# Finding the biaxial strain in the (11-20) plane that gives CdPbTe2 (R-3m) a chosen volume per atom

This section determines the biaxial strain in the (11-20) plane that brings the volume per atom of CdPbTe2 (R-3m) to 29.939 Å³ within 0.020 Å³. The calculations use PET-OMAD-S in UPET 0.3.1. Our calculations admit no settings other than -0.5, 0, +0.5 and +1 %.

A first calculation at +1 % returns 30.255 Å³. So far the value is too high. Given that stretching a crystal usually gives it more volume, the search turns to 0 %, where the calculation yields 29.945 Å³. This meets the target 29.939 Å³ within the tolerance and ends the search after two runs.